### Lattice parameter c of Ba2CdTeS6 (I4/m) as a function of pressure

Target: a lattice parameter c of 11.601 Å for Ba2CdTeS6 (I4/m), within 0.020 Å. Setting varied: pressure. Method: MACE-MPA-0 in MACE. Values are available at 0, 1.5, 3 and 4.5 GPa. Other settings have no entries.

The first run, at 3 GPa, gives 11.553 Å. The last value was too low. It is known that pressure usually shortens the lattice parameters. The next run therefore uses 0 GPa, and the result is 11.809 Å.

The results at 0 GPa and 3 GPa bracket the target. We run at 1.5 GPa, which lies between them, and get 11.674 Å. The search ends without a match. The target, 11.601 Å, falls between the results for 1.5 GPa and 3 GPa. These are neighbouring settings, but neither is close enough. 3 GPa comes closest, at 11.553 Å. Linear interpolation puts the target near 2.4 GPa.